## Selection by minimum direct gap among crystals of space group Pm

The task is to find which of 11 crystals of space group Pm has a minimum direct gap of 1.43 eV, within 0.06 eV. The minimum direct gap is calculated for one candidate at a time with PBEsol in ABINIT 10.8.3. For each candidate, the formation energy is available from earlier work and is summarised here.

```
candidate   formation energy (eV/atom)
In4TeSeS2                        −0.42
Ga4TeSeS2                        −0.44
Al3GaAs2P2                       −0.46
Si2Ge3SnN8                       −0.44
Y2GaInN4                         −0.88
Al4TeSeS2                        −0.58
BaCaHf2O6                        −3.39
ZnBe3SO3                         −1.91
Sc2GaInN4                        −1.02
Ga5InAs3P3                       −0.32
BaCaTi2O6                        −3.20
```

In earlier work on crystals of space group Pm, crystals with a higher formation energy have mostly shown a smaller minimum direct gap. The next candidate is chosen with this in mind.

The first calculation, for BaCaHf2O6, yielded 3.79 eV.

Too high. Following the rule of thumb, In4TeSeS2 was chosen next for its higher formation energy of −0.42 eV/atom, and it gave 1.08 eV.

The straight line through the two latest results met the target at a formation energy of about −0.80 eV/atom, and Y2GaInN4, at −0.88 eV/atom, was the nearest candidate left. It gave 0.77 eV.

The result for Y2GaInN4 moved away from the target, contrary to the rule of thumb. The formation energy is evidently not the sole factor. The search continues. As the value is too low, the search moved to a lower formation energy, choosing ZnBe3SO3 (−1.91 eV/atom). The calculation gave 1.42 eV.

The result matches the target of 1.43 eV, so this is the crystal that was looked for. The search took four runs.